# Screening of crystals of three elements by mean nearest-neighbour distance

This entry records a search among 11 crystals of three elements for one with a mean nearest-neighbour distance of 2.68 Å, to within 0.03 Å. Candidates are calculated one after another using MACE-MPA-0 in MACE. For all candidates, the mean atomic mass is available in advance. The values are as follows.

```
candidate  structure  mean atomic mass (u)
Ge4Sn3C          R3m                  82.3
NiAgO2          R-3m                  49.6
Al4RhRu3      P4/mmm                  64.3
Pt3P2Se2       I2_13                 115.0
In4Ag3Sn          Pm                 112.7
Si2Ge3Sn          Cc                  65.5
MgZn3O4       Cmc2_1                  35.6
Cu2AgSn         Cmcm                  88.4
LaBiS3          P3m1                  88.8
Pd4GeSn        P-6m2                 102.8
VMoN2       P6_3/mmc                  43.7
```

In earlier work on crystals of three elements, crystals with a higher mean atomic mass have mostly shown a larger mean nearest-neighbour distance. The next candidate is chosen with this in mind.

The search began with MgZn3O4. Its mean nearest-neighbour distance came out as 1.99 Å. As the value is too low, the search moved to a higher mean atomic mass, choosing LaBiS3 (88.8 u). The calculation gave 2.82 Å. Drawing a straight line through the previous two results pointed to a mean atomic mass of about 79.8 u. Among those left, Ge4Sn3C (82.3 u) was closest. Its result was 2.32 Å. A linear estimate from the last two results placed the target at a mean atomic mass of about 87.0 u. The nearest candidate left was Cu2AgSn (88.4 u), which gave 2.68 Å. This identifies the crystal in question, and no further candidates were examined.